In this example we search for a value of the strain along [0001] under uniaxial stress. At that value, the transverse strain of Zn3AlGaO6 (R3m) should be −0.4 %, give or take 0.1 %. We use PBEsol in VASP 6.6.1 for every run. Keep in mind that only a few settings are available. They are -3, -1.5, +1.5 and +3 %.

At −1.5 %, the first calculation yields 0.4 %.

The current value is too high. Here the physics helps, since a crystal that is stretched in one direction usually shrinks across it. The next setting is therefore +1.5 %. It gives −0.4 %.

This result is within the tolerance. No more runs are needed.